11 crystals of two elements are candidates. Goal: minimum direct gap 4.6 eV within 0.1 eV. The minimum direct gap of each is computed in turn with WC in GPAW 26.7.0.

Formation energy from earlier calculations, by candidate:

<table>
<tr><th>candidate</th><th>formation energy (eV/atom)</th></tr>
<tr><td>HfO2 (I4_1/amd)</td><td>-3.523</td></tr>
<tr><td>SiC (P6_3mc)</td><td>-0.259</td></tr>
<tr><td>ScN (P6_3/mmc)</td><td>-1.938</td></tr>
<tr><td>Hf3N4 (Fd-3m)</td><td>-1.687</td></tr>
<tr><td>TiO2 (I4_1/amd)</td><td>-3.106</td></tr>
<tr><td>SiSn (P3m1)</td><td>0.118</td></tr>
<tr><td>InP (zinc blende)</td><td>-0.224</td></tr>
<tr><td>Ag3P (ReO3 type)</td><td>0.298</td></tr>
<tr><td>SiGe (P-6m2)</td><td>0.033</td></tr>
<tr><td>Ca2C (antifluorite)</td><td>0.287</td></tr>
<tr><td>SnO2 (I4_1/amd)</td><td>-1.675</td></tr>
</table>

For crystals of two elements, earlier results indicate that minimum direct gaps mostly fall as formation energies rise. Candidates are chosen accordingly.

1. The first candidate is Hf3N4, with a minimum direct gap of 1.0 eV.
2. That is too low. Next comes a crystal with a lower formation energy: HfO2, at -3.523 eV/atom. It gives 4.6 eV.

This is the crystal that was sought. The search ends.